Which of the crystals of space group P2/m has the wanted longitudinal speed of sound

Using MACE-MPA-0 in MACE, we calculate the longitudinal speed of sound of 10 crystals of space group P2/m one by one until we find a longitudinal speed of sound of 4.15 km/s within 0.10 km/s. The mean atomic mass is already known for every candidate and is listed below.

| candidate | mean atomic mass (u) |
|---|---|
| ScAlGa2N4 | 33 |
| Cu2PdPtO4 | 62 |
| Co3NiTe4 | 93 |
| AlIn3Cu4O8 | 47 |
| AlCdS2Cl | 48 |
| MnFeCoNi | 57 |
| Fe2CoNi | 57 |
| TaSbO5 | 55 |
| SrLi8MgB4O12 | 15 |
| ZnFe6Ge | 59 |

Among crystals of space group P2/m, a higher mean atomic mass has so far mostly gone with a lower longitudinal speed of sound. This guides the choice of the next candidate.

For AlCdS2Cl, the first crystal we calculate, the longitudinal speed of sound is 4.48 km/s.

The value exceeds the target. Next is MnFeCoNi, with a higher mean atomic mass, namely 57 u. The calculation gives 5.64 km/s.

The value for MnFeCoNi departs from the target, contrary to the guide. The mean atomic mass is evidently not the only thing that matters, so we keep searching. Since the result is too high, the next candidate has a higher mean atomic mass. This is Co3NiTe4, at 93 u, and it gives 4.16 km/s.

This crystal matches the target of 4.15 km/s, and the search ends after three runs.